Using PET-OMat-S+D3(BJ) in UPET 0.3.1, we look for the strain along [0001] under uniaxial stress at which MnCdTeSe (R3m) reaches a volume per atom of 29.342 Å³, allowing a deviation of 0.020 Å³. The calculations can only be run at the following settings: -1, 0, +1 and +2 %.

At +2 %, the starting point, the result is 29.453 Å³. Our current result is too high. We know from physics that stretching a crystal usually gives it more volume. This points to +1 % as the next setting, and the calculation gives 29.335 Å³.

This is within the tolerance of the target, so the search ends here. If we interpolate between the runs, the value 29.342 Å³ itself is reached at roughly +1.06 %.